Target: a heat capacity at 300 K of 16.85 J/(K·mol of atoms), within 0.10 J/(K·mol of atoms). Candidates: 10 crystals of space group I4_1/amd. Method: PET-OMAD-S in UPET, one candidate at a time. Each candidate's mean atomic mass is already known. It is listed below.

```
candidate  mean atomic mass (u)
SrSi2                        48
WB                           97
LiInO2                       38
CaCrO4                       26
TiO2                         27
SnO2                         50
ScAsO4                       31
Ge2C                         52
YVO4                         34
ScPO4                        23
```

The search relies on a rule for crystals of space group I4_1/amd. From earlier results, those with a higher mean atomic mass mostly show a higher heat capacity at 300 K.

Candidate 1 is TiO2, with a result of 18.87 J/(K·mol of atoms). This is too high. So a crystal with a lower mean atomic mass is next: ScPO4, with 23 u. It gives 16.50 J/(K·mol of atoms). The result is below the target. Next is CaCrO4, whose mean atomic mass is higher, at 26 u. It gives 18.58 J/(K·mol of atoms). No crystal was found. The mean atomic mass of the wanted crystal is expected to lie between 23 u and 26 u, given the results and the rule that guided the search. None of the remaining candidates falls there. The nearest value came from ScPO4: 16.50 J/(K·mol of atoms). The search used three runs in total.